### Finding the biaxial strain in the (0001) plane at which HfWN2 (P-6) reaches the wanted volume per atom

At what biaxial strain in the (0001) plane does the volume per atom of HfWN2 (P-6) come to 11.915 Å³, within 0.020 Å³? The runs below, done with r2SCAN in VASP 6.6.1, answer this. I should say that runs are possible at 0, +0.75, +1.5 and +2.25 % and at nothing in between.

The first setting tried was 0 %, and it gave 11.506 Å³. The value so far is too low. Since stretching a crystal usually gives it more volume, the next setting belongs on the side that corrects this, so I tried +0.75 %, which gives 11.638 Å³. Going by a straight line through the last two points, the target should be reached near +2.32 %. The nearest available setting, +2.25 %, gave 11.909 Å³. This result is close enough to 11.915 Å³, so no further runs are needed. The search took three runs in total.

Here are all the runs described above, in the order I made them.

\begin{tabular}{lr}
\hline
strain (\%) & volume per atom (Å³) \\
\hline
0 & 11.506 \\
0.75 & 11.638 \\
2.25 & 11.909 \\
\hline
\end{tabular}